This section shows how the biaxial strain in the (001) plane needed for a density of 4.189 g/cm³ in Sc5Al3N8 (Pm) can be found by calculation. We accept a deviation of 0.010 g/cm³ and use PBE in VASP. In the present case, a calculation can be run at -2.4, -1.6, -0.8 and 0 % only.

We begin at 0 % and obtain 4.163 g/cm³. The value so far is too low. We know that stretching a crystal usually lowers its density, so the next setting to try is -1.6 %. It gives 4.274 g/cm³. Since the results at -1.6 % and 0 % enclose the target, the next run is at -0.8 %, between the two. The result is 4.218 g/cm³. At this stage we have tried the neighbouring settings -0.8 % and 0 %. The target of 4.189 g/cm³ lies between their results, but neither falls within the tolerance, so the search stops here. The nearest result belongs to 0 % and equals 4.163 g/cm³. A linear estimate places the target at roughly -0.38 %.